Which of 10 sheets that contain chlorine had a minimum direct gap of 2.105 eV, within 0.100 eV? We calculated one candidate after another with rev-vdW-DF2 in Quantum ESPRESSO.

Each candidate's mean nearest-neighbour distance, taken from earlier calculations, is given in the table.

| candidate | form | mean nearest-neighbour distance (Å) |
|---|---|---|
| MgCl2 | 2 layers | 2.514 |
| Ge2NCl | single layer | 2.150 |
| CaCl2 | 3 layers | 2.744 |
| CdCl2 | 2 layers | 2.659 |
| ZnGeCl6 | single layer | 2.347 |
| CdSiCl6 | 2 layers | 2.292 |
| PbCl2 | single layer | 2.926 |
| ZrNCl | single layer | 2.340 |
| AgPb4ClO4 | 2 layers | 2.303 |
| TiPbCl6 | single layer | 2.419 |

Earlier results for sheets that contain chlorine showed that those with a larger mean nearest-neighbour distance mostly had a larger minimum direct gap, and this guided the choice. First, CdCl2 was calculated and gave 3.570 eV. Since the result was too high, we chose TiPbCl6, with a smaller mean nearest-neighbour distance of 2.419 Å. It gave 2.042 eV. This was the crystal being looked for, and the search ended there.